# Finding a target minimum direct gap among crystals of two elements

Search among 8 crystals of two elements for a minimum direct gap of 1.81 eV, tolerance 0.10 eV. Each candidate run separately with vdW-DF2 in VASP. Earlier calculations give the volume per atom of each candidate. They are listed below.

```
candidate,structure,volume per atom (Å³)
Al2O3,C2/m,9.9
HgCl2,Pnma,29.8
Se2C,Pa-3,33.2
Mg2Si,antifluorite,21.8
MgO,rock salt,9.8
CO2,Pa-3,14.4
Al2O3,R-3c,9.0
Al2O3,Cmc2_1,13.8
```

We pick using a trend seen before in crystals of two elements. Those with a larger volume per atom mostly have a smaller minimum direct gap. The trend is not assumed beyond crystals of two elements.

1. Began with Al2O3 (C2/m), which gives 4.70 eV.
2. The value is too high. With a larger volume per atom of 21.8 Å³, Mg2Si is next and gives 1.82 eV.

This is the one. We stop here.